Which biaxial strain in the (001) plane gives NiGe (Pnma) a volume per atom of 12.82 Å³, within 0.01 Å³? Runs with PBEsol in the unnamed code are used to find it. Runs are available only at -3, -2, -1 and 0 %.

The first setting is 0 %. It gives 13.10 Å³.

So far the result is too high. Because stretching a crystal usually gives it more volume, the search moved to -2 %. That run gave 12.93 Å³.

The last two runs, joined by a straight line, point to about -3.3 %. The next run is at -3 %, the nearest setting. It gives 12.82 Å³.

No further runs are needed. The tolerance is met.